## Choosing the pressure that gives LiPbN (P4_2/mmc) a wanted volume per atom

This search concerns LiPbN (P4_2/mmc) and its volume per atom. The target is 16.560 Å³, with a tolerance of 0.070 Å³. The setting to vary is the pressure, and the runs use PBE in VASP. Calculations are available only at 0, 1.5, 3, 4.5 and 6 GPa.

The first setting tried is 6 GPa. The calculation gives 15.892 Å³.

The current value is too low. From physics, pressure lowers the volume per atom. The search therefore moves to 3 GPa. This run gives 16.538 Å³.

The result falls inside the tolerance. The search is complete.